Among 13 crystals that contain oxygen we look for a crystal whose density is 6.45 g/cm³ to within 0.10 g/cm³. Each candidate is calculated separately with r2SCAN, using the unnamed code. The mean atomic mass of each candidate is known beforehand. The values are:

\begin{tabular}{lr}
\hline
candidate & mean atomic mass (u) \\
\hline
HfTiSiSnO8 (I-4m2) & 41.76 \\
ZnSn3O4 (P-1) & 60.69 \\
LiTiO2 (R3m) & 21.70 \\
ZrSiGe2O8 (Pmmm) & 32.71 \\
Ba2CaHf3O9 (P-3m1) & 66.28 \\
ScAl2GaO6 (P2\_1/c) & 26.46 \\
ZrSiGe2O8 (C2/m) & 32.71 \\
NaBiO3 (R3c) & 55.99 \\
ZrHfSi2O8 (I-4m2) & 37.82 \\
BaVO3 (cubic perovskite) & 47.25 \\
ZnSnO2 (R3m) & 54.02 \\
BaSrFe6O8 (Immm) & 43.00 \\
LaAl2RuO6 (R32) & 38.99 \\
\hline
\end{tabular}

The choice is guided by a trend seen in earlier results for crystals that contain oxygen: where the mean atomic mass is higher, the density is mostly higher.

The first candidate is LiTiO2. Its density comes out as 3.88 g/cm³. The last value is too low. Choosing a higher mean atomic mass leads to NaBiO3, with a mean atomic mass of 55.99 u, which gives 7.06 g/cm³. Joining the last two results by a straight line gives a mean atomic mass of about 49.41 u for the target. Among those left, BaVO3 is closest, at 47.25 u, and it gives 6.44 g/cm³. This crystal is the one sought, and the search ends.